The question is which of 10 crystals of four elements reaches a mean nearest-neighbour distance of 2.128 Å, to within 0.020 Å. Each candidate is calculated separately with PBE, using Quantum ESPRESSO. The table below lists the mean atomic mass of each candidate, which is already known.

\begin{tabular}{lr}
\hline
candidate & mean atomic mass (u) \\
\hline
Ga3InAsP3 (Amm2) & 61.5 \\
Sr3TiMoO7 (I4mm) & 43.2 \\
SrCaTi2O6 (P4/mmm) & 31.9 \\
GeBi2Te2Se2 (Imm2) & 129.1 \\
V2CuAuS4 (P-6m2) & 61.3 \\
TaPb2BiS6 (C2/m) & 99.7 \\
Mn2ZnAl4Ni (Pmmm) & 42.7 \\
Zr2VCN2 (P3m1) & 45.6 \\
ZrTiZn2O6 (C2/m) & 36.6 \\
ZrHf2Nb2N5 (R-3m) & 70.4 \\
\hline
\end{tabular}

Earlier results for crystals of four elements show that those with a higher mean atomic mass mostly have a larger mean nearest-neighbour distance. This rule guides the choice of the next candidate.

We start with V2CuAuS4, which gives 2.287 Å. To lower the result, we choose a lower mean atomic mass. The candidate Mn2ZnAl4Ni (42.7 u) gives 2.592 Å. Mn2ZnAl4Ni gives a result further from the target, although the rule of thumb suggested otherwise. Other factors besides the mean atomic mass play a role. The search continues. To lower the result, we choose a lower mean atomic mass. The candidate SrCaTi2O6 (31.9 u) gives 2.109 Å. This result is within the tolerance, so this is the crystal being sought.